Searching films that contain phosphorus for a wanted ionisation energy

The question is which of 11 films that contain phosphorus has an ionisation energy of 3.2 eV, within 0.1 eV. The ionisation energy is calculated with r2SCAN in VASP, one candidate at a time.

Previous calculations provide the mean nearest-neighbour distance for all candidates, as follows:

| candidate | crystal structure | film | mean nearest-neighbour distance (Å) |
|---|---|---|---|
| Sr3P4(010) | Fdd2 | 8.6 Å | 2.58 |
| Al2In2BP5(010) | Cm | 3.8 Å | 2.17 |
| Al3GaInP5(11-20) | R3m | 7.8 Å | 2.35 |
| Al4GaAsP4(010) | Cm | 5.8 Å | 2.34 |
| GaIn3P4(010) | Cm | 8.1 Å | 2.43 |
| Al4SbAsP2(11-20) | R3m | 10.1 Å | 2.39 |
| Ga6As5P(010) | Cm | 6.0 Å | 2.41 |
| CdSnP2(110) | I-42d | 6.3 Å | 2.49 |
| AlInP2(110) | I-42d | 6.0 Å | 2.38 |
| ZnSiP2(110) | I-42d | 9.5 Å | 2.24 |
| RhPSe(001) | P2_13 | 11.6 Å | 2.30 |

Among films that contain phosphorus, a larger mean nearest-neighbour distance has mostly gone with a lower ionisation energy in earlier results. That guided the choice here.

1. The first candidate is ZnSiP2(110), with an ionisation energy of 5.8 eV.
2. Since the value is too high, the next choice is Sr3P4(010), whose mean nearest-neighbour distance is larger at 2.58 Å. The result is 3.2 eV.

That meets the target of 3.2 eV, and the search stops after two runs.